Calculations with PBEsol in CP2K 2026.2 were used to establish the pressure at which AlPt (P2_13) attained a volume per atom of 14.070 Å³, with a tolerance of 0.020 Å³. The grid of settings comprised 0, 2.5, 5 and 7.5 GPa only.

Starting at 0 GPa, we obtained 14.566 Å³.
The result was too high. It is known that pressure lowers the volume per atom. The search therefore moved to 5 GPa, and this run gave 14.226 Å³.
From the last two points, a linear estimate put the target at roughly 7.3 GPa. The closest setting, 7.5 GPa, was used next and gave 14.072 Å³.
This was within the tolerance, and the search ended.